Task: find the biaxial strain in the (001) plane at which the mean nearest-neighbour distance of K4Na4SiGe3As8 (C2) reaches 2.7214 Å, within 0.0030 Å. Each trial is a PET-OMat-S calculation in UPET. For this exercise, the available settings are limited to -3.6, -2.4, -1.2 and 0 %.

We start at 0 % and obtain 2.7791 Å.

So far the result is too high, and it is known that stretching a crystal usually moves its atoms apart. The search therefore continues with -2.4 % and obtains 2.7400 Å.

The last two runs, joined by a straight line, point to about -3.5 %. At -3.6 %, the nearest setting available, the result is 2.7224 Å.

That is close enough to 2.7214 Å to lie within the tolerance, so the search stops after three runs.